Among 9 crystals that contain boron, the aim was to find one with an elastic constant C13 of 35 GPa within 6 GPa. The elastic constant C13 was calculated for one candidate at a time with PET-OMat-S in UPET 0.3.1.

Earlier calculations had given the formation energy of every candidate. These values are collected in the following table.

| candidate | structure | formation energy (eV/atom) |
|---|---|---|
| TaB2 | P6/mmm | -0.643 |
| B3AsPN | P3m1 | -0.033 |
| TaB2 | R-3m | -0.595 |
| LaGdB8C4 | I4/mmm | 0.002 |
| Al8Ge5B | R-3m | 0.195 |
| BaZn2B2 | I4/mmm | 0.406 |
| Ti4BS2N | P-3m1 | -1.345 |
| InBSbP | R3m | 0.108 |
| Al2Ga3BN6 | P3m1 | -0.810 |

Candidates were selected using the trend found earlier for crystals that contain boron: a higher formation energy mostly came with a lower elastic constant C13. A first calculation for Al2Ga3BN6 yielded an elastic constant C13 of 78 GPa. The result was too high, so a crystal with a higher formation energy was chosen next: TaB2 (R-3m), with a formation energy of -0.595 eV/atom. It gave 182 GPa. The result for TaB2 (R-3m) moved away from the target, against the rule of thumb, so the formation energy did not determine the outcome by itself. The search continued. As the last result was too high, the search moved to a higher formation energy and took BaZn2B2 (0.406 eV/atom), giving 34 GPa. At 34 GPa, the value for BaZn2B2 satisfied the target.